### Number of layers as a control on the band gap of WSeS (P6_3mc)

Calculations with PBE+D3(BJ) in GPAW are used to determine the number of layers at which WSeS (P6_3mc) has a band gap of 1.761 eV, to within 0.090 eV. Calculations are available only at the following settings: 1, 2, 3 and 4 layers.

Starting at 2 layers, the result is 1.010 eV. As the result is too low and the direction of change is not yet known, a second calculation at 4 layers follows, giving 0.000 eV. The direction of that step was wrong. Trying 1 layer on the other side instead, the result is 1.788 eV. That result is close enough to the target, so no further runs are needed. In total the search took three runs.